## Finding a band gap match among crystals that contain selenium

Goal: among 9 crystals that contain selenium, find one with a band gap of 0.93 eV, within 0.06 eV. Band gap is calculated one candidate at a time with r2SCAN in the unnamed code. Mean atomic mass is already known for all candidates:

| candidate | mean atomic mass (u) |
|---|---|
| GeSnPb2Se4 (P4/mmm) | 115.2 |
| Cd5Se2S3 (R3m) | 81.6 |
| AuBSe2 (P3m1) | 91.4 |
| MgCd5Se3S3 (P3m1) | 76.6 |
| PdSe (NiAs type) | 92.7 |
| Ta2Se5 (C2/m) | 108.1 |
| HfZnCu2Se4 (I-42m) | 85.9 |
| Sc2Ag2TeSe3 (Fmm2) | 83.8 |
| Ba4Se3S5 (P1) | 78.9 |

Guide for the selection: in earlier results for crystals that contain selenium, mean atomic masses and band gaps mostly move in opposite directions. Starting point Sc2Ag2TeSe3, result 1.56 eV. The result is above target, so PdSe, with a higher mean atomic mass of 92.7 u, is next. It gives 0.00 eV. The last two points, joined by a straight line, reach the target at mean atomic mass ≈ 87.4 u. Next HfZnCu2Se4 (85.9 u): 1.18 eV. Straight-line estimate for mean atomic mass: 87.3 u. Of the remaining crystals, AuBSe2 (91.4 u) comes closest. Result 0.00 eV. Search closed without a match. From the results so far and the selection rule, the wanted crystal should have a mean atomic mass between 85.9 u and 91.4 u, but none of the untried candidates falls in that range. Closest result: 1.18 eV for HfZnCu2Se4.